The search described below seeks the biaxial strain in the (110) plane at which SnO2 (P4_2/mnm) has a density of 6.591 g/cm³, within 0.020 g/cm³, with every run done with PBEsol in the unnamed plane-wave code. Runs are available at -1.2, 0, +1.2 and +2.4 % and at no other settings, which means the setting in question can only be one of these.

A first calculation at 0 % yields 6.851 g/cm³. It is known that stretching a crystal usually lowers its density. With the current value too high, this pointed the search toward +1.2 %, and the run there gave 6.720 g/cm³. A straight line through the last two runs reaches the target at about +2.4 %, so the nearest available setting, +2.4 %, is taken next and gives 6.592 g/cm³. This satisfies the tolerance, and the search is complete.

Each run mentioned above appears in the table that follows, listed in the sequence in which it was made.

| strain (%) | density (g/cm³) |
|---|---|
| 0 | 6.851 |
| 1.2 | 6.720 |
| 2.4 | 6.592 |